# Solution sheet: volume per atom of crystals of space group R-3

The candidates are 9 crystals of space group R-3. The goal is a volume per atom of 10.5 Å³, within 0.2 Å³. We calculate the volume per atom of one candidate after another, with PBEsol in SIESTA 5.4.2. For every candidate, the mean atomic mass is already available:

| candidate | mean atomic mass (u) |
|---|---|
| Ca2ScBiO6 | 43.0 |
| SiSn3O8 | 42.7 |
| NiF3 | 28.9 |
| LiAsF6 | 24.5 |
| Ba2ScBiO6 | 62.5 |
| Sr2ScBiO6 | 52.5 |
| MgSiO3 | 20.1 |
| TiZnBr6 | 74.1 |
| Al2O3 | 20.4 |

Among crystals of space group R-3, earlier results link mean atomic mass and volume per atom. A higher mean atomic mass mostly means a larger volume per atom. We pick candidates on that basis.

The first candidate is Ca2ScBiO6. Its volume per atom comes out as 13.4 Å³. The value is too high. A lower mean atomic mass should help, so we try NiF3 (28.9 u). It gives 10.5 Å³. This crystal fits. The search stops here.